For In2Ge2O7 (C2/m), we look for the pressure that brings the lattice parameter a to 6.79 Å, within 0.01 Å. Each setting is calculated with revPBE, using SIESTA 5.4.2. Only the following settings can be run: 0, 3, 6 and 12 GPa.

A first calculation at 6 GPa gives 6.72 Å. The value so far is too low. Since pressure usually shortens the lattice parameters, the next setting should lie on the side that corrects this, so the next run uses 0 GPa. It gives 6.79 Å. This is within the tolerance, so the search stops here.